Searching crystals that contain chlorine for a given volume per atom

Which of 13 crystals that contain chlorine has a volume per atom of 23.85 Å³? A deviation of up to 0.60 Å³ is accepted. The volume per atom is computed with rev-vdW-DF2 in VASP 6.6.1, for one crystal after another. The table below gives the known mean atomic mass of each candidate.

\begin{tabular}{lrr}
\hline
candidate & structure & mean atomic mass (u) \\
\hline
Hf2CdGeCl12 & R-3m & 60.5 \\
AgBiSCl2 & Cmcm & 84.0 \\
RuWP2Cl2 & P-6m2 & 69.6 \\
VClO & Pmmn & 34.1 \\
CuCl2 & R-3m & 44.8 \\
TiCl3 & R-3 & 38.6 \\
VCrN2Cl2 & P-6m2 & 33.6 \\
Ca2FeClO3 & P4/nmm & 31.3 \\
Tl2SbCl & P-6m2 & 141.5 \\
SnPbCl4 & P2/m & 78.0 \\
HCl & I4mm & 18.2 \\
Re2Cl5O4 & P1 & 55.8 \\
AgBiPCl & R3m & 95.8 \\
\hline
\end{tabular}

Among crystals that contain chlorine, a higher mean atomic mass mostly goes with a larger volume per atom. The search uses this to choose the next candidate. The first candidate is CuCl2. Its volume per atom comes out as 19.66 Å³. The target is higher than this result. The next choice is RuWP2Cl2, whose mean atomic mass is higher, at 69.6 u. It gives 17.51 Å³. RuWP2Cl2 breaks the expected tendency. Its result is further from the target than before. The mean atomic mass is therefore not the only factor. Since the value is too low, the next crystal needs a higher mean atomic mass. AgBiPCl has a mean atomic mass of 95.8 u. Its calculated value is 23.54 Å³. This crystal meets the tolerance. The search among candidates is complete.